The question is which of 9 crystals that contain fluorine reaches a minimum direct gap of 8.8 eV, give or take 0.2 eV. Each candidate gets its own HSE06@PBE calculation in GPAW. The structures themselves were relaxed beforehand with PBEsol. We start from the mean atomic mass of each candidate, which is already known:

| candidate | structure | mean atomic mass (u) |
|---|---|---|
| Cs2Pb2Br3F3 | Pmm2 | 97.69 |
| ZnPbPF | P4/nmm | 80.64 |
| K2PdF4 | P4/mmm | 37.23 |
| BaCaF4 | R-3m | 42.23 |
| Rb2BaZnF6 | P4/mmm | 48.76 |
| KHF2 | R-3m | 19.53 |
| Ca2ZnF6 | Immm | 28.84 |
| BeF2 | P6_222 | 15.67 |
| CsKAs2F12 | P-1 | 34.36 |

Earlier results for crystals that contain fluorine show that those with a higher mean atomic mass mostly have a smaller minimum direct gap. We can use that to guide the choice. First up is ZnPbPF: 0.9 eV. This is too low. A crystal with a lower mean atomic mass is next. This is KHF2, with a mean atomic mass of 19.53 u. It gives 8.8 eV. This one meets the target of 8.8 eV within the tolerance, which makes it the crystal we were after.